Which of 10 crystals that contain titanium has a volume per atom of 9.85 Å³, within 0.20 Å³? The volume per atom is calculated for one candidate at a time, with PET-MAD-S 1.6 in UPET 0.3.1.

Each candidate's mean atomic mass is known beforehand, as listed below.

```
candidate	structure	mean atomic mass (u)
Sr2HfTiO6	Fm-3m	49.8
ZrTi3Si4	Cc	43.4
MgTiN2	R-3m	25.0
TiWSn4	Fdd2	117.8
TiW	Pmmn	115.9
Ti3WO8	P2/m	38.0
TiVAl2	P4/mmm	38.2
TiNbGa6	C2/m	69.9
ZrHfTi2Si2Ge2	Pm	70.9
TiRu3	Immm	87.8
```

For crystals that contain titanium, earlier results link a higher mean atomic mass with a larger volume per atom in most cases. The choice of the next candidate followed this rule.

First, TiVAl2 is tried. It gives a volume per atom of 15.24 Å³.

The result is above the target. So the next candidate has a lower mean atomic mass: MgTiN2, at 25.0 u. It gives 9.85 Å³.

This crystal is the one sought. The search needed two runs in total.